**Screening of crystals of space group Immm by formation energy**

A formation energy of -2.25 eV/atom, within 0.10 eV/atom, was sought among 16 crystals of space group Immm by calculating one candidate at a time with PBE in CP2K 2026.2. The candidates are listed below together with their mean nearest-neighbour distance, as determined in earlier calculations.

```
candidate   mean nearest-neighbour distance (Å)
Si3GeO8                                   1.789
BiSbSe3                                   2.919
TaVSi2                                    2.522
AlSb                                      2.855
HgPb2Se3                                  2.982
La3Ti2N3O4                                2.162
GaSbSe3                                   2.746
PdW2B2                                    2.074
RbO                                       2.198
Zr2HfTiO8                                 2.029
Sr2CuO3                                   2.166
CoRu2Si6                                  2.321
Hf2TiO6                                   2.130
Lu2TaNbO8                                 2.018
La3SeS2                                   2.947
Si2GeSnO8                                 1.845
```

The selection was guided by earlier results for crystals of space group Immm, in which a larger mean nearest-neighbour distance is mostly accompanied by a higher formation energy. First, HgPb2Se3 was calculated, yielding a formation energy of -0.38 eV/atom. This result is too high, so a candidate with a smaller mean nearest-neighbour distance was taken next: CoRu2Si6, with a mean nearest-neighbour distance of 2.321 Å. It gave -0.32 eV/atom. Contrary to expectation, the result for CoRu2Si6 lies further from the target, so the mean nearest-neighbour distance alone is not decisive. Further candidates were then calculated. A crystal with a smaller mean nearest-neighbour distance was needed after this high value, and Si3GeO8, at 1.789 Å, was calculated, giving -2.27 eV/atom. Since the result corresponds to the target of -2.25 eV/atom, this crystal was taken as the one sought.